**The mean nearest-neighbour distance of crystals of space group I-4m2: selecting a candidate with a desired value**

The aim here is to identify, among 12 crystals of space group I-4m2, a crystal whose mean nearest-neighbour distance equals 2.2786 Å within 0.0200 Å. Candidates are calculated one after another with PBE in CP2K 2026.2. The following table lists the candidates together with their known mean atomic mass.

```json
[
  {"candidate": "ScBSe3", "mean atomic mass (u)": 59},
  {"candidate": "InSi", "mean atomic mass (u)": 71},
  {"candidate": "Ti3Pt3SiGe2", "mean atomic mass (u)": 100},
  {"candidate": "TiSnS4", "mean atomic mass (u)": 49},
  {"candidate": "ZrHfSi2O8", "mean atomic mass (u)": 38},
  {"candidate": "Al2InAs2N", "mean atomic mass (u)": 55},
  {"candidate": "RbCd2AsS", "mean atomic mass (u)": 83},
  {"candidate": "ScGaGeS4", "mean atomic mass (u)": 45},
  {"candidate": "AlGa4As5", "mean atomic mass (u)": 68},
  {"candidate": "InP", "mean atomic mass (u)": 73},
  {"candidate": "In5SbAs2P2", "mean atomic mass (u)": 91},
  {"candidate": "Al2InSb3", "mean atomic mass (u)": 89}
]
```

Previous results for crystals of space group I-4m2 indicate that the mean nearest-neighbour distance is mostly larger where the mean atomic mass is higher. This relation informs the selection.

1. The first calculation, for ScBSe3, gives a mean nearest-neighbour distance of 2.3302 Å.
2. Since the value exceeds the target, the next candidate should have a lower mean atomic mass. The choice falls on Al2InAs2N (55 u), which gives 2.2817 Å.

This identifies the crystal sought, and the search concludes after two runs.